For Al4SnO8 (C2/m), the biaxial strain in the (001) plane that gives a minimum direct gap of 3.485 eV, within 0.010 eV, is sought with PBE+D3(BJ) calculations in SIESTA. Before these calculations, each structure was relaxed with PBEsol. Only the settings -1.5, -0.75, 0, +0.75 and +1.5 % are available for runs.

At -1.5 %, the result is 3.658 eV. The first run used the extreme setting and gave a value that is too high, so only settings on one side remain. The next is -0.75 %, which gives 3.606 eV. A linear estimate from the last two runs puts the target near +1.00 %. The closest setting, +0.75 %, yields 3.488 eV. That is close enough to 3.485 eV, within tolerance, so no further run is made.